### Finding a target net spin moment per atom among crystals that contain cobalt

Among 10 crystals that contain cobalt, one with a net spin moment per atom of 1.12 μB ± 0.04 μB is to be found. PBE calculations in SIESTA are made for one candidate at a time. The calculations were done on structures that had previously been relaxed with PBEsol. For reference, density of states near the Fermi level is listed below for all candidates, taken from calculations made earlier.

```
candidate,DOS within 0.2 eV of the Fermi level (states/eV per atom)
Ba2MnCoO6 (P4/mmm),0.568
LaCo5 (P6/mmm),1.520
Mn3Co5 (P3m1),1.366
CoCuAg2 (Ama2),0.732
CoNiCu2 (P3m1),0.655
Sr2CrCoO6 (P4/mmm),0.576
LaCoPdSi2 (I-4m2),0.581
MnFe6Co (R-3m),0.870
Co2Ru2Si3Ge (Pm),0.637
Al5CoNi2CuIr (Pm),0.363
```

For crystals that contain cobalt, earlier results indicate that the net spin moment per atom is mostly larger when the density of states near the Fermi level is higher. This trend was applied when selecting candidates. A first calculation for CoCuAg2 yields 0.37 μB. The value lies below the target, and a candidate with a higher density of states near the Fermi level is taken: Mn3Co5 (1.366 states/eV per atom), which gives 0.51 μB. With the result below the target, LaCo5 is calculated next, as its density of states near the Fermi level of 1.520 states/eV per atom is higher. This yields 1.15 μB. This crystal is therefore the one that was sought, and the search ends after three runs.